The question is which of 9 crystals that contain antimony has an effective hole mass of 2.135 mₑ, within 0.080 mₑ. We calculate the effective hole mass for one candidate at a time, with PW91 in SIESTA. Structural relaxation was done beforehand, with PBE.

Earlier calculations already give the band gap for every candidate. These values are collected in the following table.

| candidate | band gap (eV) |
|---|---|
| K3SbTe4 (R3c) | 0.36 |
| Al6Sb3AsP2 (Cm) | 0.44 |
| Al6Sb3As2P (Cm) | 0.46 |
| Li2TaSbO6 (R-3) | 2.74 |
| Al3Ga2Sb3As2 (Cm) | 0.39 |
| Si4BiSb3O14 (R-3m) | 2.01 |
| Pb4BiSb3O14 (R-3m) | 1.20 |
| Tl3SbTe3 (R3m) | 0.57 |
| Zr4BiSb3O14 (R-3m) | 2.08 |

Earlier results for crystals that contain antimony show that those with a larger band gap mostly have a larger effective hole mass. This guides the choice of the next candidate. The first candidate is Al6Sb3AsP2. Its effective hole mass comes out as 0.218 mₑ. The value falls short of the target. A candidate with a larger band gap is Si4BiSb3O14 (2.01 eV), and its result is 2.174 mₑ. This crystal is therefore the one we were looking for, and the search ends after two runs.